The aim here is to identify, among 15 crystals of space group Pmm2, a crystal whose maximum zone-centre phonon frequency without LO shift equals 383 cm⁻¹ within 30 cm⁻¹. Candidates are calculated one after another with SevenNet-0 in SevenNet.

Earlier calculations provide the mean nearest-neighbour distance for every candidate, as given in the following table.

```
candidate   mean nearest-neighbour distance (Å)
Ca2NbBiO6                                 2.068
Zn11Cd                                    2.733
HfTiPb2O6                                 2.056
AlCu6Sn                                   2.597
AlGa3Sb2P2                                2.472
ZrTiGe2O6                                 1.964
HfTiGe2O6                                 1.964
Ca2LaTaO6                                 2.063
ScNbPb2O6                                 2.046
Sr2NbBiO6                                 2.108
Hf3NbO8                                   2.051
Ni3Ag3Sn2                                 2.715
KLaTi2O6                                  2.066
TiWO5                                     1.851
HfTiSn2O6                                 2.011
```

The choice is guided by a trend in earlier results for crystals of space group Pmm2: those with a larger mean nearest-neighbour distance mostly show a lower maximum zone-centre phonon frequency without LO shift.

AlCu6Sn is calculated first and gives 271 cm⁻¹. Since the value falls short of the target, the next candidate should have a smaller mean nearest-neighbour distance. The choice falls on AlGa3Sb2P2 (2.472 Å), which gives 365 cm⁻¹. The result matches the target of 383 cm⁻¹, so this crystal is the one sought.